Target minimum direct gap of Al2GaInO6 (R3) via control of pressure

This search determines the pressure that brings the minimum direct gap of Al2GaInO6 (R3) to 5.629 eV, within 0.020 eV. Calculations use G0W0@PBE and are performed in VASP. The crystal structures were relaxed beforehand with PBEsol. Runs are available only at the following settings: 0, 2.5, 5 and 7.5 GPa.

The first run is made at 0 GPa and gives 5.371 eV. The first run used a setting at one end of the available range and gave a value below the target. Only settings on one side remain. The next run uses 2.5 GPa and gives 5.502 eV. Assuming a linear dependence between the last two runs gives 4.9 GPa. The closest setting available, 5 GPa, yields 5.624 eV. This is within the tolerance, and the search ends.